We searched for the pressure that gave LiICl2 (R-3m) a band gap of 2.19 eV, within 0.03 eV. The calculations used HSE06@PBE in GPAW. We did not relax the structures here. That had been done earlier with PBE+D3(BJ). The available settings were 0, 1.5, 3 and 4.5 GPa. No others could be used.

At 0 GPa, the first run gave 2.63 eV.

The first run sat at the edge of the available settings, and its value came out too high. That left one side to search. 1.5 GPa came next and gave 2.35 eV.

A straight line through the last two runs reached the target at about 2.4 GPa. The nearest available setting was 3 GPa. It gave 2.18 eV.

The result was close enough to the target of 2.19 eV. The search ended after three runs.